### Matching a desired minimum direct gap within a set of crystals of space group P3m1

We look for a crystal among 11 crystals of space group P3m1 whose minimum direct gap is 2.012 eV, to within 0.100 eV. Each candidate is calculated in turn with PBE+D3(BJ), using Quantum ESPRESSO. Structural relaxation had been done separately, with PBE, prior to the calculations reported here. The following table lists the candidates together with their known mean atomic mass.

\begin{tabular}{lr}
\hline
candidate & mean atomic mass (u) \\
\hline
ZnBeS2 & 35 \\
GaInP2 & 62 \\
BeCdSeS & 58 \\
Zn4Cd4SeS7 & 63 \\
MgZn3O4 & 36 \\
Si5GeC6 & 24 \\
LaLuO3 & 72 \\
Zn2TeSe & 84 \\
MgZnO2 & 30 \\
SiC & 20 \\
Zn4TeSe2S & 72 \\
\hline
\end{tabular}

Since earlier results for crystals of space group P3m1 show that a higher mean atomic mass mostly goes with a smaller minimum direct gap, the mean atomic mass serves as a guide in this search.

For ZnBeS2, the first crystal calculated, the result is 3.104 eV. That is above the target, so we choose GaInP2, whose mean atomic mass of 62 u is higher. It gives 0.649 eV. That is below the target, so we choose MgZn3O4, whose mean atomic mass of 36 u is lower. It gives 1.127 eV. According to the search rule and the results of the three runs made so far, the wanted mean atomic mass lies between 35 u and 36 u. None of the crystals not yet tried lies in that range. The search therefore ends without a match, the closest result being that of MgZn3O4 at 1.127 eV.